**Search over shear strain between [001] and [010] for a set mean nearest-neighbour distance in TaNb2P3 (Cm)**

This entry looks for the shear strain between [001] and [010] at which TaNb2P3 (Cm) has a mean nearest-neighbour distance of 2.473 Å, within 0.002 Å. The runs use PBEsol in VASP. Calculations can be run at 0, +1.5, +3 and +4.5 % and at no other settings.

Starting at 0 % gives a value of 2.515 Å.

The search began at the end of the range. That first value was too high. So the remaining settings all lie on one side. Next comes +1.5 %, which gives 2.505 Å.

The direction was right, the distance too short. A run at +3 % gives 2.489 Å.

A straight line through the last two runs reaches the target at about +4.5 %. The nearest available setting is +4.5 %. It gives 2.474 Å.

This is within the tolerance of the target. The search ends.